Finding the share of P replaced by N that gives InP (zinc blende) the wanted volume per atom

At which share of P replaced by N does the volume per atom of InP (zinc blende) come to 17.7 Å³, within 0.5 Å³? Calculations with PET-OMAD-S in UPET 0.3.1 answer this. Calculations can be run only at the following settings: 0, 25, 50, 75 and 100 %.

The first run, at 0 %, gives 25.4 Å³.

The starting setting sat at the edge of what is available, and the value it produced is too high. That leaves only settings on one side. Running 25 % next gives 22.6 Å³.

A straight line through the last two runs reaches the target at about 69 %. The nearest available setting is 75 %, which gives 17.7 Å³.

The value falls within the tolerance of the target, which completes the search in three runs.